The question here concerns HfSnSe2S2 (P3m1): what pressure brings its volume per atom to 21.936 Å³, give or take 0.100 Å³? Calculations with LDA, carried out in GPAW 26.7.0, provide the answer. A run is possible at each of 0, 1, 2 and 4 GPa, and these are the only settings we can use.

A first calculation at 0 GPa returns 22.862 Å³. The result up to this point is too high. It is known that pressure lowers the volume per atom, so the setting has to be shifted accordingly, and with 2 GPa the calculation gives 21.743 Å³. The results at 0 GPa and 2 GPa fall on either side of the target. A run at 1 GPa, in between, yields 22.224 Å³. The search ends without a suitable setting. The results for the neighbouring settings 1 GPa and 2 GPa lie on either side of the target of 21.936 Å³, but neither falls within the tolerance. The closer of the two is 2 GPa, with 21.743 Å³, and a straight line between the two results would reach the target at about 1.6 GPa.